# Ge2Bi2Te5 (P-3m1): finding the biaxial strain in the (0001) plane that gives a target minimum direct gap

At which biaxial strain in the (0001) plane does the minimum direct gap of Ge2Bi2Te5 (P-3m1) come to 0.646 eV, within 0.007 eV? This is determined here by calculations with rev-vdW-DF2, carried out in VASP. Runs can be performed at -2.4, -1.6, -0.8 and 0 %, and at no settings in between.

The first run, at -2.4 %, gives 0.680 eV. The opening run sat at one end of the available settings, and the value it produced was too high. The remaining candidates all lie on one side, so -0.8 % comes next. Its result is 0.594 eV. According to a straight line through the previous two runs, the target lies at about -1.77 %. At -1.6 %, the setting closest to this, the calculation gives 0.642 eV. The result lies within the tolerance, and the search is complete after three runs.